**Which of the crystals of space group Amm2 has the wanted maximum zone-centre phonon frequency without LO shift**

Using PET-OMAD-S in UPET, we calculate the maximum zone-centre phonon frequency without LO shift of 10 crystals of space group Amm2 one by one until one reaches 314.8 cm⁻¹, within 20.0 cm⁻¹. The following table collects the mean nearest-neighbour distance of the candidates from earlier calculations.

```
candidate	mean nearest-neighbour distance (Å)
Zn7HgTe2Se6	2.474
VW2CN2	2.134
Si5Sn3	2.465
TaW2CN2	2.178
Hg4TeSe2S	2.618
Zn3GaPt3Sn	2.603
NbW2CN2	2.173
V2Si3Ge	2.543
Ca2GaSb	2.959
GaIn3Sb3As	2.688
```

Within crystals of space group Amm2, the maximum zone-centre phonon frequency without LO shift has mostly been lower where the mean nearest-neighbour distance is larger, according to earlier results. This rule, limited to crystals of space group Amm2, steers the choice of candidates.

For NbW2CN2, the first candidate, the calculated maximum zone-centre phonon frequency without LO shift is 657.0 cm⁻¹.

Since the result lies above the target, we turn to a crystal with a larger mean nearest-neighbour distance. This is Zn3GaPt3Sn, at 2.603 Å, and it gives 216.8 cm⁻¹.

The last two points, on a straight line, reach the target at a mean nearest-neighbour distance near 2.507 Å. The nearest candidate still untried is Zn7HgTe2Se6 (2.474 Å), which gives 223.9 cm⁻¹.

The result falls short, and the next choice is Si5Sn3, whose mean nearest-neighbour distance of 2.465 Å is smaller. It yields 437.8 cm⁻¹.

After four runs, the search ends without a match. The results so far and the rule that guided the search place the wanted crystal at a mean nearest-neighbour distance between 2.465 Å and 2.474 Å, yet none of the untried candidates falls in that range. The closest result was that of Zn7HgTe2Se6, at 223.9 cm⁻¹.